Which of 12 crystals that contain titanium has an effective hole mass of 1.310 mₑ, within 0.050 mₑ? The effective hole mass is calculated for one candidate at a time with PBEsol in SIESTA.

The band gap of each candidate is known from earlier calculations and is listed in the table below.

| candidate | band gap (eV) |
|---|---|
| HfTiS4 (Pc) | 0.4 |
| Ti2Si3C5 (R3m) | 1.0 |
| Ti5Pt5Si2Ge3 (R3m) | 0.9 |
| HfTi3O8 (Cmmm) | 1.9 |
| ZrHfTi2O8 (Cm) | 2.7 |
| BaSrZrTiO6 (Pmm2) | 2.2 |
| ZrTiSn2O6 (P4/mmm) | 1.1 |
| TiZnCl6 (R-3) | 1.6 |
| HfTi2Ni3Sn3 (Imm2) | 0.5 |
| HfTiO4 (Pnc2) | 3.2 |
| HfTi3O8 (I-42m) | 2.5 |
| TiInAu (half-Heusler) | 0.5 |

Among crystals that contain titanium, a larger band gap has mostly gone together with a larger effective hole mass in earlier results. The search uses this as a guide.

We start with TiZnCl6. Its effective hole mass comes out as 0.925 mₑ. The value is too low. We move to a larger band gap and take BaSrZrTiO6 (2.2 eV), which gives 1.287 mₑ. That is within the tolerance, so this is the crystal the search was meant to find.